For MnNi (CsCl type), the biaxial strain in the (110) plane giving a volume per atom of 11.545 Å³ (within 0.020 Å³) is determined by MEAM calculations in LAMMPS. The available settings are limited to -1.2, 0, +1.2 and +2.4 %.

A first run at 0 % gives 11.680 Å³. The value so far is too high. Since stretching a crystal usually gives it more volume, the next setting is -1.2 %, which gives 11.534 Å³. This satisfies the target within tolerance, and the search ends.